**Screening crystals of space group Cmc2_1 for a crystal with a given effective electron mass**

The task is to find, among 9 crystals of space group Cmc2_1, one whose effective electron mass is 0.537 mₑ, within 0.020 mₑ. Candidates are calculated one after another with PBEsol in VASP 6.6.1.

From earlier calculations, the band gap of each candidate is already known:

```
candidate	band gap (eV)
Mg2CdSe2S	2.0
ZnCd2Te3	0.8
Ba2YInSe5	1.1
Al4CO4	3.8
Ge2As2O	0.5
LaSbO4	2.3
ScAl2N3	2.8
Mg2CdSeS2	2.3
MgCd2Se2S	1.4
```

The choice is guided by earlier results for crystals of space group Cmc2_1, where a larger band gap mostly went along with a larger effective electron mass.

First up is ZnCd2Te3, which gives 0.067 mₑ. The result is below the target, which points to a crystal with a larger band gap. For LaSbO4, with a band gap of 2.3 eV, the value obtained is 0.528 mₑ. The result is close enough to 0.537 mₑ, so we have found the crystal we were after.